Selection of a crystal of prescribed mean nearest-neighbour distance from crystals of space group Cmmm

Which of 16 crystals of space group Cmmm has a mean nearest-neighbour distance of 2.606 Å (tolerance 0.030 Å)? Candidates are evaluated sequentially with SevenNet-l3i5 in SevenNet. For guidance, the already known mean atomic mass of the candidates is tabulated below.

```
candidate  mean atomic mass (u)
BiSbN2Cl2                 71.61
La4MgZnO8                 55.24
HfMo                     137.22
MgCdF4                    35.45
Zr2ZnInNi                 84.27
Mn3Zn4Ni                  60.63
CuSbF4                    43.55
Sc3GaN4                   32.58
MgNiF4                    26.50
NbV2W3                   124.38
TiNb3Ru4                  91.36
Al3Ag                     47.20
SnPb3S4                  108.57
Al3InN4                   31.47
AlNiCu2                   53.19
TiMnGa2                   60.56
```

Among crystals of space group Cmmm, previous calculations indicate that those with a higher mean atomic mass mostly have a larger mean nearest-neighbour distance, which is used to select the next candidate.

Starting with CuSbF4, the mean nearest-neighbour distance is 2.146 Å. The last value lies below the target. Moving to a higher mean atomic mass, TiNb3Ru4 (91.36 u) is calculated, and 2.680 Å is obtained. A linear estimate in mean atomic mass gives about 84.73 u. The best match left is Zr2ZnInNi (84.27 u), with 2.632 Å. As this result lies within tolerance of the target value, this crystal is the one sought.